**Search among crystals that contain gallium for a given band gap**

Of 14 crystals that contain gallium, one with a band gap of 0.9 eV, within 0.1 eV, is sought. Each candidate is calculated in turn with LDA in CP2K. Structural relaxation was done separately, with PBEsol. The mean atomic mass of each candidate is already known:

| candidate | structure | mean atomic mass (u) |
|---|---|---|
| GaPN2O | Cm | 28.94 |
| AlGa3Sb4 | Pmm2 | 90.40 |
| Al5GaN6 | P31m | 24.06 |
| GaAlAs2 | Pmc2_1 | 61.64 |
| Sc2Zn2GaInO8 | Cm | 38.09 |
| Ga3SbAs2 | P3m1 | 80.13 |
| GaIn2BN4 | P3m1 | 45.78 |
| ScGaInN3 | P3m1 | 45.25 |
| Ga3AlN4 | P3m1 | 36.52 |
| NaGaO2 | R-3m | 31.18 |
| Al2GaBSb2As2 | Cm | 65.98 |
| Al3GaB2Sb6 | P31m | 75.24 |
| Zn2GaAgO4 | P2/m | 46.54 |
| GaIn3O6 | R3 | 51.02 |

Earlier results for crystals that contain gallium show that those with a higher mean atomic mass mostly have a smaller band gap. This guides the choice among the candidates.

First, Al2GaBSb2As2. Result: 0.2 eV. Since the last result is too low, the next candidate has a lower mean atomic mass: GaAlAs2, at 61.64 u, giving 0.9 eV. This crystal is the one sought, and the search ends.